Finding a crystal with a target minimum direct gap among crystals that contain lead

We look for a crystal among 9 crystals that contain lead with a minimum direct gap of 2.40 eV, to within 0.10 eV. Each candidate is calculated separately, using r2SCAN in VASP. The relaxation of the structures was carried out with PBEsol, before the calculations reported here. For every candidate, the mean atomic mass is known beforehand and given below.

| candidate | structure | mean atomic mass (u) |
|---|---|---|
| HgPbS2 | R-3m | 118.0 |
| SnPb4Te4Se | R3m | 153.7 |
| CsKPb2Cl6 | P4/mmm | 79.9 |
| SiPb6O8 | P6_3mc | 93.3 |
| TiSnPb2O6 | I4mm | 67.7 |
| TiSnPb2O6 | R3m | 67.7 |
| Ru2Pb3 | P-4c2 | 164.7 |
| Cs2Pb2BrCl5 | Cmmm | 93.7 |
| Si5PbN8 | Pm | 32.8 |

To choose the next candidate, the workflow relies on earlier results for crystals that contain lead: in these, a higher mean atomic mass mostly comes with a smaller minimum direct gap.

Our first calculation, for HgPbS2, gives a minimum direct gap of 1.14 eV.

Too low, so we choose a lower mean atomic mass. The next candidate is TiSnPb2O6 (I4mm) (67.7 u), which gives 3.10 eV.

Drawing a straight line through the last two results, we expect the target near a mean atomic mass of 85.7 u. The closest remaining candidate is CsKPb2Cl6 at 79.9 u, which gives 2.34 eV.

CsKPb2Cl6 meets the target with 2.34 eV, after three runs.